Tuning the band gap of CaCdF4 (R-3m) by biaxial strain in the (10-10) plane

We seek the biaxial strain in the (10-10) plane that brings the band gap of CaCdF4 (R-3m) to 4.19 eV. The tolerance is 0.01 eV. Calculations use PBE in VASP 6.6.1. Calculations are available only at 0, +0.75, +1.5 and +2.25 %.

The search begins at 0 %, with a result of 4.23 eV. The search began at an end of the available settings. That result exceeds the target. The next candidate is +1.5 %, on the only side left. It yields 4.14 eV. A straight line through the last two runs reaches the target at about +0.67 %. The nearest available setting is +0.75 %. It gives 4.19 eV. The result lies within the tolerance. The search ends after three runs.

The following table gives every run in sequence.

```
strain (%)  band gap (eV)
0                    4.23
1.5                  4.14
0.75                 4.19
```